Calculations with GLLB-SC, run in GPAW 26.7.0, are used here to find the biaxial strain in the (001) plane that brings the minimum direct gap of ZnCd3Se3S (Pm) to 1.472 eV within 0.010 eV. Structural relaxation was done beforehand, with PBE. Not every setting is open to calculation. Runs can be carried out at 0, +0.8, +1.6 and +2.4 % only.

The first run, at +2.4 %, gives 1.295 eV. A shortfall at the very edge of the range tells us where not to look. The search therefore continues on the one remaining side with +1.6 %, which returns 1.381 eV. The last two points, joined by a straight line, suggest about +0.75 %. Taking the nearest setting, +0.8 %, the result is 1.466 eV. That meets the target within the tolerance, so no further runs are needed.